# The effective hole mass of crystals that contain yttrium: selecting a candidate with a desired value

The aim here is to identify, among 12 crystals that contain yttrium, a crystal whose effective hole mass equals 1.81 mₑ within 0.08 mₑ. Candidates are calculated one after another with r2SCAN+D3(BJ)-ATM in the unnamed plane-wave code.

Earlier calculations provide the band gap for every candidate, as given in the following table.

| candidate | band gap (eV) |
|---|---|
| Y2AlGa2InN6 (P1) | 2.641 |
| Y2TaNbO8 (P1) | 3.204 |
| NaY2CuS4 (Cmcm) | 1.145 |
| Y2CdS4 (spinel) | 1.567 |
| YV2AlO8 (I-4) | 2.439 |
| YV2InO8 (I-4) | 2.500 |
| YScTa2O8 (P2) | 4.735 |
| LaY3Al4O12 (Im-3m) | 3.562 |
| YTaSi2O8 (I-4m2) | 3.924 |
| YNbO4 (C2/c) | 4.138 |
| YSc2In2N5 (R3m) | 1.592 |
| YAlGaN3 (Cc) | 2.731 |

Among crystals that contain yttrium, a larger band gap has in earlier results mostly gone together with a larger effective hole mass. The search draws on this tendency.

YV2AlO8 is calculated first and gives 1.72 mₑ. The result lies below the target. A candidate with a larger band gap is therefore selected, namely Y2AlGa2InN6, at 2.641 eV, and its calculation yields 1.44 mₑ. Contrary to the rule of thumb, the calculation for Y2AlGa2InN6 moves the result away from the target, so factors other than the band gap must play a part. The search continues. Since the value falls short of the target, the next candidate should have a larger band gap. The choice falls on Y2TaNbO8 (3.204 eV), which gives 1.80 mₑ. This identifies the crystal sought, and the search concludes after three runs.